## Searching crystals that contain arsenic for a given band gap

Which of 10 crystals that contain arsenic has a band gap of 1.4 eV, within 0.1 eV? Candidates are calculated one by one with HSE03 in VASP. The crystal structures were relaxed beforehand with PBE.

Already at hand is the mean atomic mass of every candidate:

| candidate | mean atomic mass (u) |
|---|---|
| GaAs (wurtzite) | 72.3 |
| Ga2InAs2P (P3m1) | 72.5 |
| GaAl3As4 (R3m) | 56.3 |
| Ga4As3P (R3m) | 66.8 |
| AlAsO4 (P3_121) | 27.7 |
| Al2GaBAs4 (Pm) | 54.3 |
| Al3Sb2As (P3m1) | 66.6 |
| Ga4As3P (Cm) | 66.8 |
| La2AsN (P4/mmm) | 91.7 |
| In2AsP (P-4m2) | 83.9 |

Earlier results for crystals that contain arsenic show that a higher mean atomic mass mostly goes with a smaller band gap. This guides the choice.

Starting with AlAsO4 gives 5.4 eV. The last result is above the target, so the search moves to a higher mean atomic mass. Ga2InAs2P, with 72.5 u, gives 0.4 eV. Linear estimate from the last two results: a mean atomic mass near 63.5 u. Of the remaining candidates, Al3Sb2As, at 66.6 u, comes nearest. Result: 0.7 eV. The last two points suggest, on a straight line, a mean atomic mass of about 52.8 u. With 54.3 u, Al2GaBAs4 is the closest remaining choice, giving 0.9 eV. No match was found. Given the rule that guided the search and the values found so far, the mean atomic mass of the wanted crystal should fall between 27.7 u and 54.3 u. Every untried candidate lies outside that range. The nearest value came from Al2GaBAs4, at 0.9 eV.